The question here is which of 13 crystals of space group R3m has a maximum atomic spin moment of 1.670 μB, to within 0.100 μB. I calculated the maximum atomic spin moment of the candidates one after another with PBE, using VASP.

From earlier calculations, I compiled the density of states near the Fermi level of all candidates, as listed below.

| candidate | DOS within 0.2 eV of the Fermi level (states/eV per atom) |
|---|---|
| FeNi2Pt | 1.2 |
| Zr2HfCrN4 | 0.3 |
| Ni2PdPt | 1.5 |
| MnFeAs2O6 | 0.2 |
| MnCdAsCl | 0.4 |
| Co2NiRu | 1.4 |
| CrCdTe2 | 0.5 |
| FeAgSO | 0.6 |
| Mn2PBr | 0.7 |
| MnGaInO4 | 0.1 |
| CrCd2NiPt2 | 1.0 |
| Ti2Cr2MoN5 | 0.4 |
| Co2Cu2Ag | 0.9 |

Among crystals of space group R3m, a higher density of states near the Fermi level has in earlier calculations mostly gone together with a smaller maximum atomic spin moment, and I relied on this to choose the next candidate.

1. My first calculation was for FeAgSO, giving 2.354 μB.
2. With the result too high, I selected Co2Cu2Ag, which has a higher density of states near the Fermi level of 0.9 states/eV per atom. It yielded 1.728 μB.

With this result inside the tolerance, I identified this crystal as the one sought.